To find the biaxial strain in the (0001) plane at which the band gap of Se (P3_121) comes to 1.17 eV (within 0.03 eV), I ran GLLB-SC calculations in GPAW. All calculations start from structures already relaxed with PBE+D3(BJ). Keep in mind that calculations could only be done for -2.4, -1.2, 0, +1.2 and +2.4 %.

A first run at 0 % yields 0.87 eV. That is too low, and one run doesn't show which way to go, so the second run is at +2.4 %. It gives 1.18 eV. Close enough: the result is within tolerance, and two runs were needed in total.